Searching crystals that contain bismuth for a chosen formation energy

Here we have 10 crystals that contain bismuth. We want one whose formation energy is −1.42 eV/atom, give or take 0.06 eV/atom. The runs use PBE in the unnamed plane-wave code, one candidate at a time. The table shows the volume per atom for each candidate. These values come from earlier calculations.

```
candidate   structure  volume per atom (Å³)
GaIn2BiSb2         Cm                 35.40
AlAg6Bi          Pmm2                 19.27
NaScBi2As2       Pmm2                 26.33
RuBiO3            R3m                 13.47
GdYBi2           R-3m                 32.30
NaBiO2           C2/c                 16.14
Bi5Sb3            R3m                 35.20
Ta2NbBiO10       Amm2                 18.11
NbPb2BiO6      P4/mmm                 15.62
Au2BiSbTe4         Cc                 31.26
```

Earlier results for crystals that contain bismuth show a pattern. Those with a larger volume per atom mostly have a higher formation energy. We use this to choose the next candidate.

1. Our first choice is NaBiO2. The calculated formation energy is −1.35 eV/atom.
2. The result is too high. A crystal with a smaller volume per atom should help. We choose NbPb2BiO6, at 15.62 Å³, and get −1.43 eV/atom.

So this is the crystal we were looking for.